The question for TiCu (P4/nmm) is which biaxial strain in the (110) plane gives an in-plane stress of 5.5 GPa within 0.7 GPa. Runs with r2SCAN in the unnamed plane-wave code settle it. The available runs cover -3, -1.5, +1.5 and +3 % and no other settings.

Starting from +1.5 %, the calculation returns 3.8 GPa.

The value so far is too low. Since more stretching needs more tensile stress, the next run moves to +3 %. It gives 7.1 GPa. Neither +1.5 % nor +3 % meets the tolerance, although the target of 5.5 GPa lies between their results and the two settings are neighbours. The closest result is 7.1 GPa, from +3 %. Drawing a straight line between both results gives about +2.3 % for the target.